We search for the biaxial strain in the (001) plane that brings the mean nearest-neighbour distance of Fe7Co5Ni2 (P2/m) to 2.4003 Å ± 0.0009 Å, using PBEsol in VASP. Runs are restricted to -1, 0, +1 and +2 %, with no intermediate settings possible.

Starting from 0 % gives 2.4080 Å.

The current value is too high. It is known that stretching a crystal usually moves its atoms apart. Accordingly, −1 % comes next and yields 2.4004 Å. That matches the target of 2.4003 Å within the tolerance, and the search stops here.